On the dependence of the density of La2Al3Ga3Pd4 (P6/mmm) on share of Pd replaced by Pt

Calculations with PBEsol, run in GPAW 26.7.0, are used to locate the share of Pd replaced by Pt at which the density of La2Al3Ga3Pd4 (P6/mmm) comes to 9.6 g/cm³, with a tolerance of 0.1 g/cm³. Calculations are available at 0, 25, 50, 75 and 100 % and at no other settings.

At 50 %, the starting point, the result is 8.9 g/cm³. With only one value, and that one below the target, the direction of the next step is not yet known. A run at 0 % is therefore added, giving 7.6 g/cm³.

According to a straight line through the two most recent results, the target lies at about 77 %. Since the nearest setting available is 75 %, the next run is made there and gives 9.6 g/cm³. That is close enough to the target of 9.6 g/cm³, so no further run is needed.